Search across 10 crystals of the Cu3Au type. Target transverse speed of sound: 2.4 km/s ± 0.1 km/s. Each candidate is run with MACE-MPA-0 in MACE. Candidates with their known mean atomic mass:

| candidate | mean atomic mass (u) |
|---|---|
| TiRh3 | 89.15 |
| CaPb3 | 165.42 |
| TiNi3 | 55.99 |
| LuTl3 | 197.03 |
| NiPt3 | 160.98 |
| NiMo3 | 86.64 |
| LuIn3 | 129.86 |
| Fe3Pt | 90.65 |
| Ni3Ge | 62.18 |
| Co3Pd | 70.80 |

Among crystals of the Cu3Au type, earlier results link a higher mean atomic mass to a lower transverse speed of sound in most cases. The search uses this to pick the next candidate. CaPb3 is run first and gives 1.3 km/s. Result too low. Next candidate Fe3Pt, mean atomic mass 90.65 u, lower than before. Result 2.0 km/s. The result is below target, so Ni3Ge, with a lower mean atomic mass of 62.18 u, is next. It gives 3.0 km/s. From a linear estimate, the target lies at a mean atomic mass of about 79.26 u. NiMo3 has 86.64 u and yields 2.4 km/s. Match found after four runs: this is the crystal that was sought.